At which volume per atom does the pressure of PbSe (CsCl type) come to 1.0 GPa, within 0.2 GPa? Calculations with PBEsol, run in the unnamed plane-wave code, are used to settle this. Calculations are limited to a fixed set of settings, namely 24.967, 25.24, 25.644, 25.816, 26.014, 26.618, 27.097, 27.471, 27.64, 28.957, 30.059 and 31.254 Å³.

The search begins at 31.254 Å³, where the calculation gives -7.5 GPa.

The latest result is too low. The next setting is taken from the side indicated by the fact that a smaller volume means a higher pressure, so the search proceeds to 27.471 Å³, where the value is -3.7 GPa.

The value approached the target but did not reach it, so the next run is made further along, at 27.097 Å³, giving -3.2 GPa.

A linear estimate based on the last two runs gives about 23.96 Å³, and the run at the nearest available setting, 24.967 Å³, results in 0.9 GPa.

With this, the target of 1.0 GPa is met within the tolerance, and no further runs are needed.